In this part we want to find which of 10 carbon-doped crystals that contain nitrogen has a substitution energy of 0.5 eV, within 0.1 eV. The substitution energy is calculated for one candidate at a time with PBEsol in VASP.

From earlier calculations we already know the change in volume per atom for every candidate. These values are shown here:

| candidate | crystal structure | defect | change in volume (%) |
|---|---|---|---|
| TiMoN2 | P-3m1 | C-doped, cell of 36 atoms | 0.45 |
| GaAlN2 | Cm | C-doped, cell of 24 atoms | 1.12 |
| TaMoN2 | P3m1 | C-doped, cell of 32 atoms | 0.24 |
| Li4NF | I4_1/a | C-doped, cell of 48 atoms | 1.70 |
| ScIn3N4 | P3m1 | C-doped, cell of 32 atoms | 0.78 |
| InN | wurtzite | C-doped, −1.5% biaxial strain in the (0001) plane, cell of 36 atoms | 0.47 |
| TaWN2 | Pmm2 | C-doped, cell of 32 atoms | 0.19 |
| Ge3N4 | I-43d | C-doped, cell of 28 atoms | 1.04 |
| HfN | rock salt | C-doped, cell of 32 atoms | 0.49 |
| ZrN | rock salt | C-doped, cell of 32 atoms | 0.49 |

To pick candidates, we used a trend from earlier results for carbon-doped crystals that contain nitrogen. There, a larger change in volume per atom mostly comes with a higher substitution energy.

The first candidate is C-doped TaWN2, and its substitution energy comes out as 0.3 eV.

This is too low, so next we tried a crystal with a larger change in volume per atom: C-doped TaMoN2, whose change in volume per atom is 0.24 %. It gives 0.5 eV.

Since this is within the tolerance of the target, we can stop here.